## A crystal with a set ionisation energy among films that contain tellurium

Target: an ionisation energy of 5.23 eV, within 0.06 eV. Candidates: 13 films that contain tellurium. Method: HSEsol in VASP 6.6.1, one candidate per run. The crystal structures were relaxed beforehand with PBEsol. The table lists the band gap for each candidate, taken from earlier calculations.

```
candidate         crystal structure                    film  band gap (eV)
BiSbTeO2(101)                     –  8 Å, Sb at the surface          1.432
RbHfAgTe3(010)               P2_1/m                   4.2 Å          2.216
BaTe(110)                 rock salt                   4.9 Å          3.051
Sn2Sb2Te5(010)                   Cm                   6.2 Å          0.779
CdHg2Te3(11-20)                P3m1                   9.2 Å          1.455
MgZnTe2(11-20)                  R3m                   6.6 Å          2.545
Pb2TeS(010)                       –   8 Å, S at the surface          0.964
MgHgTeSe(11-20)                P3m1                   6.7 Å          2.304
Ge4SnTe5(010)                    Cm                   8.4 Å          0.870
ZnCdHgTe3(11-20)               P3m1                   6.7 Å          1.997
SnPbTeSe(11-20)                 R3m                   8.8 Å          1.140
SnTe(001)                 rock salt                  15.7 Å          0.496
Sb2TeSeS(010)                P2_1/m                   4.1 Å          2.339
```

In earlier results for films that contain tellurium, those with a larger band gap mostly have a higher ionisation energy. The choice of candidate follows this trend.

The first run, on Sb2TeSeS(010), yields 5.84 eV. Since the result lies above the target, CdHg2Te3(11-20) comes next, with a smaller band gap of 1.455 eV. Its value is 5.53 eV. A linear estimate gives a band gap of about 0.600 eV for the target. Among those left, SnTe(001) with 0.496 eV is closest, and its value is 4.30 eV. A straight line through the last two results puts the target at a band gap of about 1.221 eV. Of the remaining candidates, SnPbTeSe(11-20) comes nearest, at 1.140 eV, and gives 4.90 eV. By a linear estimate from the last two results, the target lies near a band gap of 1.494 eV. The closest candidate left is BiSbTeO2(101) (1.432 eV), which yields 5.20 eV. This crystal is the one sought, and the search ends.